Which of 11 crystals that contain boron has a band gap of 0.9 eV, within 0.1 eV? To answer this, the band gap is calculated for one candidate at a time with PW91 in PySCF 2.15.1. All crystal structures were relaxed beforehand with PBE. Each candidate is listed below together with its mean atomic mass, which is already known.

```
candidate,structure,mean atomic mass (u)
AlBN2,P-4m2,16
AlB3N4,P-43m,14
B2PN,P-4m2,17
BN,zinc blende,12
Al2GaBP4,Pm,32
Zr2CrB2,P4/mbm,51
B4P3N,P-43m,19
BAs,zinc blende,43
W2B,I4/mcm,126
BP,zinc blende,21
B4PN3,P-43m,15
```

Earlier results for crystals that contain boron show that those with a higher mean atomic mass mostly have a smaller band gap. This trend, which holds for crystals that contain boron, guides the choice of candidates.

First, B4PN3 is calculated, giving a band gap of 1.8 eV. This is too high, so the next candidate has a higher mean atomic mass: Al2GaBP4, with 32 u. It gives 0.9 eV. This crystal matches the target within the tolerance and is the one sought.